### Search over pressure for a target Fermi velocity in Pd (fcc)

The target is a Fermi velocity of 3.016 ×10⁵ m/s ± 0.006 ×10⁵ m/s for Pd (fcc). The pressure is varied, and each setting is evaluated with r2SCAN in Quantum ESPRESSO 7.5. The crystal structures used here had previously been relaxed with PBEsol. Runs can be carried out at 0, 2.5, 5 and 7.5 GPa and at no other settings.

An initial calculation at 0 GPa resulted in 2.970 ×10⁵ m/s.

The first run was made at the extreme end of the available settings, and its result was too low. Only settings on one side therefore remain, and 5 GPa was taken next. It gave 3.056 ×10⁵ m/s.

From a straight line through the last two points, the target is expected at approximately 2.7 GPa, so the nearest available setting, 2.5 GPa, was used next, giving 3.014 ×10⁵ m/s.

This is within the tolerance of the target, and the search was ended after three runs.